The task is to find the biaxial strain in the (0001) plane that brings the volume per atom of ZrTaNb2N4 (P3m1) to 10.768 Å³ within 0.040 Å³. I use LDA in VASP for each run. I can only carry out calculations at -2.4, -1.2, 0, +1.2 and +2.4 % and at no other setting.

I start at 0 %, which gives 10.569 Å³. The result is too low. I know that stretching a crystal usually gives it more volume, so the next setting is +2.4 %. It gives 10.937 Å³. I draw a straight line through the last two results. It meets the target near +1.3 %, so I run at +1.2 %, the closest setting, and get 10.755 Å³. I am now within the tolerance of the target and stop after three runs.

The table below lists every run I made, in the order I made them.

```
strain (%),volume per atom (Å³)
0,10.569
2.4,10.937
1.2,10.755
```